**Finding the strain along [111] under uniaxial stress at which MgO (rock salt) reaches a set isotopically pure lattice thermal conductivity at 300 K**

At which strain along [111] under uniaxial stress does the isotopically pure lattice thermal conductivity at 300 K of MgO (rock salt) reach 54.60 W/(m K), within 0.30 W/(m K)? I answer this with PBEsol calculations in Quantum ESPRESSO. The available settings are 0, +0.5, +1 and +1.5 %. I cannot run the calculation at any other value.

The first run, at 0 %, gives 61.03 W/(m K).

Because the first run, at the end of the range, gave a value that was too high, I could only move in one direction. I chose +1 % and obtained 56.94 W/(m K).

From the last two runs, a linear estimate gives roughly +1.57 %. I use +1.5 %, as close as the settings allow, and get 54.59 W/(m K).

This result is close enough to the target of 54.60 W/(m K), and I end the search after three runs.